Finding the thickness of a film with (11-20) faces at which HfTiNbN3 (P3m1) reaches a target density of states near the Fermi level

The task is to bring the density of states near the Fermi level of HfTiNbN3 (P3m1) to 0.486 states/eV per atom, within 0.003 states/eV per atom, by changing the thickness of a film with (11-20) faces. Each run is a PBEsol calculation in SIESTA 5.4.2. We did not relax the structures again. They had been relaxed with r2SCAN before. We can only run the calculation at 4.6, 6.2, 7.7 and 9.3 Å. No other settings are available.

At 4.6 Å, the first run gives 0.579 states/eV per atom. The first run used the setting at one end of the range, and its result was too high. Only settings on one side remain. The next run uses 7.7 Å and gives 0.479 states/eV per atom. The runs at 4.6 Å and 7.7 Å bracket the target. The next run is at 6.2 Å, in between. The result is 0.487 states/eV per atom. The value matches 0.486 states/eV per atom within the tolerance, and no further run is needed.